# The density of crystals with the half-Heusler structure that contain bismuth and the search for a match

There are 8 crystals with the half-Heusler structure that contain bismuth to choose from. We want one with a density of 13.1 g/cm³, give or take 0.2 g/cm³. Each candidate is calculated in turn with r2SCAN in the unnamed code.

One property is known from the start: the mean atomic mass. The table lists it for every candidate.

<table>
<tr><th>candidate</th><th>mean atomic mass (u)</th></tr>
<tr><td>HfRhBi</td><td>163.5</td></tr>
<tr><td>YNiBi</td><td>118.9</td></tr>
<tr><td>LiMgBi</td><td>80.1</td></tr>
<tr><td>ScPtBi</td><td>149.7</td></tr>
<tr><td>MgCuBi</td><td>98.9</td></tr>
<tr><td>LuPtBi</td><td>193.0</td></tr>
<tr><td>YPtBi</td><td>164.3</td></tr>
<tr><td>ZrCoBi</td><td>119.7</td></tr>
</table>

The choice follows a trend seen in earlier results for crystals with the half-Heusler structure that contain bismuth. In these crystals, the density mostly rises with the mean atomic mass. A higher mean atomic mass usually means a higher density.

First up is ScPtBi, with a density of 10.9 g/cm³.

That is too low. So the next crystal should have a higher mean atomic mass. We pick LuPtBi, with 193.0 u. It gives 13.2 g/cm³.

That is close enough to 13.1 g/cm³. The search among the crystals ends here.